## Matching a set formation energy within crystals with the fluorite structure that contain silicon

Which of the 12 crystals with the fluorite structure that contain silicon reaches a formation energy of 0.24 eV/atom, within 0.04 eV/atom, follows from calculations with PBEsol in the unnamed code, run for one candidate at a time.

Each candidate already has a calculated volume per atom from earlier work, listed here:

| candidate | volume per atom (Å³) |
|---|---|
| CaSi2 | 22.980 |
| SiGe2 | 19.100 |
| NiSi2 | 13.042 |
| HfSi2 | 19.699 |
| CrSi2 | 14.605 |
| PtSi2 | 15.906 |
| RuSi2 | 14.850 |
| ThSi2 | 25.293 |
| WSi2 | 16.559 |
| CoSi2 | 12.492 |
| PdSi2 | 15.860 |
| TiSi2 | 16.899 |

Earlier results for crystals with the fluorite structure that contain silicon show that those with a larger volume per atom mostly have a higher formation energy. This guides the choice of candidates. The first result, for CaSi2, is 0.44 eV/atom. That is too high, so the next candidate has a smaller volume per atom: HfSi2, with a volume per atom of 19.699 Å³. It gives 0.21 eV/atom. This crystal is the one the search looks for, so the search stops here.